We searched 12 crystals of the Cu3Au type for one with a density of 15.5 g/cm³, to within 0.3 g/cm³. Candidates were calculated one after the other with PBE in VASP 6.6.1.

Before the search, the mean atomic mass of each candidate was already available. It is listed below.

| candidate | mean atomic mass (u) |
|---|---|
| Pb3Cl | 164 |
| WSn3 | 135 |
| BaOs3 | 177 |
| ScIn3 | 97 |
| Li3Ti | 17 |
| Sc3Ge | 52 |
| Cs3Ti | 112 |
| HfC3 | 54 |
| AsSe3 | 78 |
| MoP3 | 47 |
| KEu3 | 124 |
| CaMn3 | 51 |

The choice is guided by earlier results for crystals of the Cu3Au type: those with a higher mean atomic mass mostly also have a higher density.

For the first candidate, MoP3, the calculation yields a density of 5.5 g/cm³. The value lies below the target. A crystal with a higher mean atomic mass is therefore next: BaOs3, whose mean atomic mass is 177 u. It gives 15.6 g/cm³. This crystal therefore meets the requirement, and no further candidates need to be calculated.